This section searches 11 crystals that contain selenium for one with an effective hole mass of 0.28 mₑ within 0.02 mₑ. Each candidate's effective hole mass is calculated in turn with LDA, using CP2K. Earlier calculations give the following values of minimum direct gap for the candidates.

```
candidate	structure	minimum direct gap (eV)
ZnGa2Se4	I-4	1.381
Na2MgSe2	Ibam	1.921
Sc2Ge2Se5	P-3m1	0.672
CdSe	zinc blende	0.373
Zn2SeS	Cm	1.566
Ga4Se3S	Cm	0.909
Zn3Se2S	P3m1	1.297
Y3BiSe2O4	Amm2	1.990
GaInSeS	Pmn2_1	1.235
Zn5HgSe6	Pm	0.566
Zn3Hg2SeS4	Imm2	0.417
```

In earlier work on crystals that contain selenium, those with a larger minimum direct gap were mostly found to have a larger effective hole mass. Candidates are picked with this in mind.

1. Starting with Sc2Ge2Se5 gives an effective hole mass of 0.66 mₑ.
2. The result lies above the target. The next choice, CdSe, has a smaller minimum direct gap of 0.373 eV and gives 0.10 mₑ.
3. Linear estimate from the last two results: minimum direct gap about 0.469 eV. Closest remaining candidate: Zn3Hg2SeS4, at 0.417 eV. Result: 0.15 mₑ.
4. The result lies below the target. The next choice, Zn5HgSe6, has a larger minimum direct gap of 0.566 eV and gives 0.16 mₑ.

No crystal meeting the requirement was identified. The results gathered so far, together with the selection rule, indicate a minimum direct gap in the range 0.566 eV to 0.672 eV. There is no untried candidate in that range. Of the crystals examined, Zn5HgSe6 came nearest, at 0.16 mₑ.